## Finding the isotropic strain at which WS2 (P6_3/mmc) reaches a given band gap

In this exercise we look for the isotropic strain at which WS2 (P6_3/mmc) has a band gap of 0.43 eV, within 0.02 eV. The calculations are done with PBEsol in the unnamed plane-wave code. Runs are available only at -3, -2.4, -1.8, -1.2 and 0 %, and no intermediate settings may be used.

At 0 %, the starting point, the result is 0.65 eV. With the first setting taken from one end of the range, the value it gives is too high, and so the search can only continue in one direction. Moving on to -1.8 %, we obtain 0.48 eV. A linear estimate from the last two points puts the target at roughly -2.33 %, so the next run is at -2.4 %, the nearest setting we can use. It yields 0.42 eV. This is within the tolerance of the target, so the search ends here.

To close the exercise, the table below summarizes each run in the sequence in which it was made.

| strain (%) | band gap (eV) |
|---|---|
| 0 | 0.65 |
| -1.8 | 0.48 |
| -2.4 | 0.42 |